We search among 8 crystals of space group Pm for one with a density of states near the Fermi level of 0.439 states/eV per atom. A difference of 0.010 states/eV per atom is allowed. Each candidate is calculated in turn with PW91 in SIESTA. The crystal structures were relaxed beforehand with PBEsol.

The known values of the mean atomic mass are these:

| candidate | mean atomic mass (u) |
|---|---|
| Fe3CoB4 | 34 |
| Ni4Si3Ge | 49 |
| Pt4SiGe3 | 128 |
| Ti3WSi4 | 55 |
| BaCaSb4 | 111 |
| NiPtIr2Si4 | 94 |
| Ni4CuAgSn2 | 80 |
| Ni3PdSi2Ge2 | 60 |

The mean atomic mass helps us here. In earlier results for crystals of space group Pm, crystals with a higher mean atomic mass mostly had a lower density of states near the Fermi level.

We start with NiPtIr2Si4. The result is 0.192 states/eV per atom.

This lies below the target. So we move to a lower mean atomic mass. Ti3WSi4 has 55 u and gives 0.561 states/eV per atom.

The straight line through the last two results reaches the target at a mean atomic mass of about 68 u, and Ni3PdSi2Ge2 (60 u) is closest among those left. It gives 0.277 states/eV per atom.

This search finds no crystal. The results so far suggest a mean atomic mass between 55 u and 60 u. The rule of the search suggests the same. But no candidate left to try lies in that range. Of all results, Ti3WSi4 came closest, at 0.561 states/eV per atom.